Question: at which pressure does the density of ReMoS4 (P-3m1) reach 6.98 g/cm³, within 0.01 g/cm³? Answered with LDA calculations in SIESTA. Only the settings 0, 0.5, 1 and 2 GPa are open for runs.

At 0 GPa the calculation gives 6.88 g/cm³. So far the result is too low. Because pressure raises the density, the search moves to 0.5 GPa. The result there is 6.93 g/cm³. A straight line through the last two runs reaches the target at about 1.00 GPa. Nearest available setting: 1 GPa, giving 6.98 g/cm³. That is near enough to 6.98 g/cm³, so the search ends after three runs.